### Search among crystals that contain iridium for a specified density

A crystal with a density of 20.69 g/cm³, within 0.40 g/cm³, was searched for among 12 crystals that contain iridium. To this end, the density was computed with MACE 0.3.16, using MACE-MPA-0, for one candidate at a time.

The mean atomic mass of each candidate, which is already known, is listed in the following table.

```
candidate          mean atomic mass (u)
PtIr (CsCl type)                  193.7
Nb3Ir (Pm-3n)                     117.7
Ga6CoIr (Pmn2_1)                   83.7
CoIr3 (Imm2)                      158.9
NiIrSiGe (Pmn2_1)                  87.9
IrRu (Pmmn)                       146.6
VIrSi2 (Pmc2_1)                    74.8
Fe2Ni4Ir3 (Imm2)                  102.6
VIr3 (Cu3Au type)                 156.9
CoIrMo2 (P3m1)                    110.8
CoIr (R-3m)                       125.6
IrO2 (rutile)                      74.7
```

The choice of the next candidate was based on earlier results for crystals that contain iridium, according to which a higher mean atomic mass is mostly accompanied by a higher density.

1. The search was started with CoIrMo2, giving 13.09 g/cm³.
2. As the value was too low, PtIr was taken next because of its higher mean atomic mass of 193.7 u. A value of 20.56 g/cm³ was obtained.

With this value, the crystal sought was found, and no further candidates were examined.